### Searching crystals that contain silicon for a target effective electron mass

Which of these 11 crystals that contain silicon comes to an effective electron mass of 0.83 mₑ, within 0.03 mₑ? Each is calculated in turn with PBEsol using CP2K. The candidates and their band gaps, as found in earlier calculations, are these:

<table>
<tr><th>candidate</th><th>structure</th><th>band gap (eV)</th></tr>
<tr><td>Si5PbN8</td><td>R-3m</td><td>1.2</td></tr>
<tr><td>TiNiSi</td><td>half-Heusler</td><td>0.8</td></tr>
<tr><td>Si3SnO8</td><td>C2</td><td>3.5</td></tr>
<tr><td>HfIn2SiO7</td><td>Cm</td><td>2.7</td></tr>
<tr><td>ZnAu2SiSe2S2</td><td>C2</td><td>0.5</td></tr>
<tr><td>ZnCu2SiSe2S2</td><td>C2</td><td>0.6</td></tr>
<tr><td>Mg2SiO4</td><td>I-42d</td><td>4.5</td></tr>
<tr><td>HfSi2C3</td><td>P6_3mc</td><td>0.9</td></tr>
<tr><td>Zr2SiGeO8</td><td>C2</td><td>4.7</td></tr>
<tr><td>VCoSi</td><td>half-Heusler</td><td>0.5</td></tr>
<tr><td>ZnAg2SiSe2S2</td><td>C2</td><td>0.6</td></tr>
</table>

For crystals that contain silicon, previous calculations show a trend: the band gap and the effective electron mass mostly rise together. A larger band gap therefore suggests a larger effective electron mass.

Starting with VCoSi, we obtain an effective electron mass of 0.34 mₑ. This is too low, so a crystal with a larger band gap is next: Si3SnO8, with 3.5 eV. It gives 0.73 mₑ. The last two results, joined by a straight line, reach the target at a band gap of about 4.3 eV. Next comes Mg2SiO4, the closest left at 4.5 eV, which gives 0.39 mₑ. Against the rule of thumb, Mg2SiO4 lies further from the target. Other factors than the band gap play a part, and we go on. Since the value falls short of the target, Zr2SiGeO8 follows, with a larger band gap of 4.7 eV. It yields 0.82 mₑ. Its value matches the target of 0.83 mₑ within the tolerance, so this is the crystal the search looked for.